**Finding a target volume per atom among crystals of space group Pnma**

Using PET-OMAD-S in UPET, I calculate the volume per atom of 12 crystals of space group Pnma one by one until one comes to 22.40 Å³, within 0.70 Å³. The mean atomic mass is known for all candidates. The table below shows it.

```
candidate  mean atomic mass (u)
PdSn                     112.56
LaLuS3                    82.01
MoGe2                     80.40
HfIn                     146.66
RuSi                      64.58
Li2O                       9.96
AgAsS                     71.62
GaIr                     130.97
PdSi                      67.25
PdGe                      89.53
PbBr2                    122.34
BaI2                     130.38
```

Among crystals of space group Pnma, earlier results show that a higher mean atomic mass mostly comes with a larger volume per atom. So I use the mean atomic mass to decide which candidate to try. My first calculation is for MoGe2, which gives 15.44 Å³. I need a higher value, so I go to a crystal with a higher mean atomic mass. For PdSn, with 112.56 u, I get 18.88 Å³. The last two results, joined by a straight line, point to a mean atomic mass of about 145.47 u. I pick HfIn, the nearest remaining candidate with 146.66 u, which gives 21.86 Å³. This is the crystal I was looking for, so the search ends after three runs.